### A crystal with a set density, sought among crystals that contain nitrogen

A search is made among 13 crystals that contain nitrogen for a density of 4.4 g/cm³, within 0.1 g/cm³. One candidate at a time is calculated, with PBEsol in VASP.

Each candidate's mean atomic mass is known from the start. The values are as follows.

| candidate | mean atomic mass (u) |
|---|---|
| YSc5InN7 (Cm) | 38 |
| GaSiCN (P3m1) | 31 |
| RbNbNCl (P-6m2) | 57 |
| YSc3Al2N6 (Pm) | 30 |
| CaTiN2 (I-42d) | 29 |
| TiNbCN (P4/mmm) | 42 |
| Ti8CN3 (C222) | 36 |
| Nb5V2C3N4 (Imm2) | 47 |
| Ti3CrC2N2 (Cmmm) | 31 |
| Sc2InN3 (P-3m1) | 41 |
| YAl2GaN4 (Pmmm) | 34 |
| Ga3SbPN (P3m1) | 63 |
| ScAl5N6 (C2/m) | 22 |

Earlier results for crystals that contain nitrogen show that those with a higher mean atomic mass mostly have a higher density. This was used to guide the choice.

For Nb5V2C3N4, taken first, the density is 7.7 g/cm³.

Since the last value exceeds the target, a candidate with a lower mean atomic mass is chosen. ScAl5N6 (22 u) gives 4.1 g/cm³.

Since the last value falls short of the target, a candidate with a higher mean atomic mass is chosen. CaTiN2 (29 u) gives 3.4 g/cm³.

For CaTiN2, the result went the wrong way, contrary to expectation from the mean atomic mass. Other factors evidently play a part. The search is continued. Since the last value falls short of the target, a candidate with a higher mean atomic mass is chosen. YSc5InN7 (38 u) gives 5.3 g/cm³.

The last two results, joined by a straight line, point to a mean atomic mass of about 34 u. Nearest among those left is YAl2GaN4 (34 u), which gives 5.4 g/cm³.

The rule of thumb fails for YAl2GaN4: its result lies further from the target. The mean atomic mass therefore does not decide alone. More candidates follow. To bring the result down, YSc3Al2N6 is calculated next, with a lower mean atomic mass of 30 u. It gives 4.4 g/cm³.

With this, a crystal matching the target of 4.4 g/cm³ is identified. The search ends here.